At which biaxial strain in the (0001) plane does the volume per atom of La2O3 (P-3m1) reach 16.025 Å³, within 0.010 Å³? Calculations with PBEsol in VASP answer this. The possible settings are 0, +0.75, +1.5 and +2.25 %. Values between them were not calculated.

The first run, at +2.25 %, gives 16.173 Å³. The last result was too high. In general, stretching a crystal usually gives it more volume. This led to +1.5 % as the next setting, with a result of 16.099 Å³. By a linear estimate, the target lies at about +0.75 %. The run is made at +0.75 %, the nearest possible setting. It yields 16.021 Å³. This is within the tolerance, and the search ended.